# Tuning the mean nearest-neighbour distance of SnO (P4/nmm) by strain along [110] under uniaxial stress

We search for the strain along [110] under uniaxial stress that brings the mean nearest-neighbour distance of SnO (P4/nmm) to 2.2070 Å within 0.0007 Å, using r2SCAN+D3(BJ) in the unnamed code. Runs are available at -3, -2, -1 and 0 % and at no other setting.

A first calculation at 0 % gives 2.2166 Å. The value so far is too high. Since stretching a crystal usually moves its atoms apart, the search moves to -1 %, which gives 2.2119 Å. From the last two runs, a linear estimate puts the target at about -2.0 %. The run at -2 %, the nearest available setting, returns 2.2075 Å. That meets the target of 2.2070 Å within the tolerance, and the search stops after three runs.